Among 10 crystals of space group Cmmm that contain oxygen, which one reaches a density of 5.505 g/cm³, within 0.200 g/cm³? Calculations with LDA in Quantum ESPRESSO go through them one at a time. Each candidate's mean atomic mass is already available. Here they are.

| candidate | mean atomic mass (u) |
|---|---|
| VRuO4 | 36.00 |
| TaAlO4 | 45.32 |
| TiSiO4 | 23.32 |
| WSiO4 | 45.99 |
| NbAlO4 | 30.65 |
| HfSnO4 | 60.20 |
| SiCO4 | 17.35 |
| NbWO4 | 56.79 |
| TaRuO4 | 57.67 |
| SnSiO4 | 35.13 |

The choice is guided by a trend seen earlier for crystals of space group Cmmm that contain oxygen: those with a higher mean atomic mass tend to have a higher density.

The first candidate is HfSnO4, with a density of 8.278 g/cm³. Too high, so the next pick has a lower mean atomic mass. That is VRuO4, at 36.00 u, and it comes out at 6.215 g/cm³. Using a linear estimate, a mean atomic mass of about 27.67 u should hit the target. The best match left is NbAlO4, with 30.65 u, and its result is 5.083 g/cm³. The last two results, taken on a straight line, suggest a mean atomic mass of roughly 32.64 u. Nearest to that among the rest is SnSiO4 (35.13 u), giving 6.011 g/cm³. The results so far, together with the search rule, narrow the wanted mean atomic mass to between 30.65 u and 35.13 u. Unfortunately, no candidate left to try falls there, so the search ends here. The closest value we saw was 5.083 g/cm³, for NbAlO4.